The task is to find, among 10 crystals that contain rubidium, one with a density of 4.740 g/cm³, within 0.100 g/cm³. Candidates are calculated one after another with PET-OMat-S in UPET.

We already have the mean atomic mass for each crystal, as follows.

```
candidate	mean atomic mass (u)
Rb2S (antifluorite)	68
RbTl6Au4 (P-6m2)	191
Rb2HfCdTe4 (P-6m2)	122
RbKInAgCl6 (F-43m)	56
CsRbB2C14 (Imm2)	23
RbYV2O6 (P4/mmm)	37
Rb5AgSe3 (P-62m)	86
RbI (CsCl type)	106
Rb2SnF6 (P-3)	45
RbAlC2O6 (R-3)	23
```

The choice is guided by earlier results for crystals that contain rubidium, in which a higher mean atomic mass mostly goes with a higher density.

First, Rb2S is calculated, with a result of 2.802 g/cm³. This is too low, so we move to a crystal with a higher mean atomic mass: RbI, with 106 u. It gives 3.885 g/cm³. We next take Rb2HfCdTe4, whose mean atomic mass of 122 u is closest to the linear estimate of 136 u from the last two results. It gives 4.726 g/cm³. This crystal therefore meets the target of 4.740 g/cm³, and the search is complete.